# Tuning the minimum direct gap of AlGaBAs3 (P3m1) by biaxial strain in the (0001) plane

Calculations with LDA in GPAW 26.7.0 are used to find the biaxial strain in the (0001) plane at which AlGaBAs3 (P3m1) attains a minimum direct gap of 0.37 eV, to within 0.01 eV. Runs can be carried out at -0.8, 0, +0.8 and +1.6 %, and at no other setting.

The search begins at 0 %, where the result is 0.32 eV. As the value falls short of the target and the direction of change is not yet known, a further run at +0.8 % is made. It yields 0.28 eV. Following a straight line through the two latest results leads to about -1.00 %. The nearest setting, -0.8 %, produces 0.37 eV. This is within the tolerance, and the search ends after three runs.